The search concerned 10 crystals of space group P-6m2 that contain selenium. A density of 5.4 g/cm³, with a tolerance of 0.1 g/cm³, was to be found, and the candidates were calculated one at a time at the optB88-vdW level with CP2K. Known values of the mean atomic mass for the candidates are listed as follows.

| candidate | mean atomic mass (u) |
|---|---|
| TaWSe2S2 | 98 |
| HgPbSe2 | 141 |
| WMoTe2Se2 | 115 |
| TaW3Te2Se6 | 122 |
| Mg4As2Se | 47 |
| HfSeS | 97 |
| TiTeSe | 85 |
| W3MoTe2Se6 | 115 |
| WTeSe | 130 |
| Mo2SeS3 | 61 |

Earlier results for crystals of space group P-6m2 that contain selenium show that those with a higher mean atomic mass mostly have a higher density. This is used to guide the choice of candidates.

A first calculation for Mg4As2Se gave 2.7 g/cm³. The value falls short of the target. Accordingly, HfSeS, whose mean atomic mass is higher at 97 u, was calculated next and yielded 6.7 g/cm³. A linear estimate from the last two results placed the target at a mean atomic mass of about 81 u. The nearest candidate left was TiTeSe (85 u), which gave 5.5 g/cm³. This crystal meets the tolerance and is recorded as the result of the search, which required three runs.